This search asks which of 14 crystals that contain aluminium reaches a maximum zone-centre phonon frequency without LO shift of 440.62 cm⁻¹, within 10.00 cm⁻¹. The maximum zone-centre phonon frequency without LO shift is computed for a single candidate at each step, with PBEsol in Quantum ESPRESSO 7.5.

Here is the bulk modulus of each candidate, as found in earlier calculations.

```
candidate  structure  bulk modulus (GPa)
Al2Cu           Cmcm               107.9
Al4AsP3        P-43m                83.0
AlB3AsP3        P3m1               125.5
Al2GaP3         P3m1                85.5
Sc2AlN3        I-4m2               162.0
GaAlP2         P-4m2                86.3
ScAl2InN4       R-3m               223.5
Al3SbAs2        P3m1                64.3
Sc2AlN3        P-3m1               225.7
AlGa2As2P       Imm2                75.7
TiAl6W          Cmmm               135.3
TiAlN2         P-4m2               200.3
Al2GaSb3        P3m1                53.5
YAlN2         P4/mmm               186.3
```

In earlier results for crystals that contain aluminium, bulk modulus and maximum zone-centre phonon frequency without LO shift mostly rise together: a higher bulk modulus tends to mean a higher maximum zone-centre phonon frequency without LO shift.

The first candidate is AlB3AsP3, with a maximum zone-centre phonon frequency without LO shift of 743.64 cm⁻¹. Too high. We move to Al2GaSb3, whose bulk modulus is lower at 53.5 GPa, and get 322.93 cm⁻¹. Drawing a straight line through the two latest results suggests a bulk modulus of about 73.6 GPa. The closest remaining candidate is AlGa2As2P (75.7 GPa), which gives 415.31 cm⁻¹. The last two results, joined by a straight line, call for a bulk modulus of about 81.8 GPa. We take Al4AsP3, the nearest remaining match at 83.0 GPa, and get 423.95 cm⁻¹. We need to go up, so we try a higher bulk modulus: GaAlP2 at 86.3 GPa, which gives 435.19 cm⁻¹. That lies close enough to 440.62 cm⁻¹, so this is the crystal the search was meant to find.